We set out to find which of 8 crystals of space group Immm that contain boron has a Debye temperature of 903.7 K, within 30.0 K, calculating the Debye temperature with PET-OMat-S in UPET for one candidate at a time. The following table lists the candidates together with their mean atomic mass, known in advance.

| candidate | mean atomic mass (u) |
|---|---|
| Hf4TiB5 | 81.6 |
| ZrNbB4 | 37.9 |
| HfTaB4 | 67.1 |
| PdW2B2 | 99.1 |
| Fe2WB4 | 48.4 |
| TaFe2B4 | 48.0 |
| MgScB4 | 18.8 |
| ScTiB4 | 22.7 |

For crystals of space group Immm that contain boron, previous results indicate that the Debye temperature tends to be lower where the mean atomic mass is higher, and the choice of the next candidate followed this trend.

A first calculation, for TaFe2B4, yielded a Debye temperature of 708.5 K. As that fell short of the target, ZrNbB4 followed, a crystal with a lower mean atomic mass (37.9 u), and it gave 892.8 K. That matches the target of 903.7 K, and the search was complete.